Search over pressure for a target lattice parameter c of KSn2Cl5 (I4/mcm)

For KSn2Cl5 (I4/mcm), the pressure is varied until the lattice parameter c is within 0.0700 Å of 13.0674 Å. All runs use PBE in the unnamed plane-wave code. Runs exist for 0, 1, 2 and 4 GPa only. Other settings are not covered.

The first run, at 0 GPa, gives 14.4260 Å. Value so far: too high. Physically, pressure usually shortens the lattice parameters. The search therefore moves to 1 GPa, with the result 13.9108 Å. The last two runs, joined by a straight line, give an estimate of 2.6 GPa. At 2 GPa, the nearest setting available, the result is 13.5487 Å. From the last two points, a straight line predicts the target at about 3.3 GPa. Running at 4 GPa, the nearest available value, gives 13.0575 Å. The result matches 13.0674 Å within the tolerance. The search ends after four runs.